We want the biaxial strain in the (001) plane at which CsPbF3 (cubic perovskite) has a band gap of 3.98 eV, give or take 0.02 eV, and find it with mBJ in VASP. The crystal structures were relaxed beforehand with PBEsol. Only the settings -1.5, -0.75, 0, +0.75 and +1.5 % are available for runs.

A first calculation at 0 % yields 3.92 eV.

That is too low, and a single run does not show which way to go, so a second run is made at −0.75 %. It gives 3.81 eV.

A straight line through the last two runs reaches the target at about +0.41 %. The nearest available setting is +0.75 %, which gives 3.97 eV.

The result lies within the tolerance, which ends the search after three runs.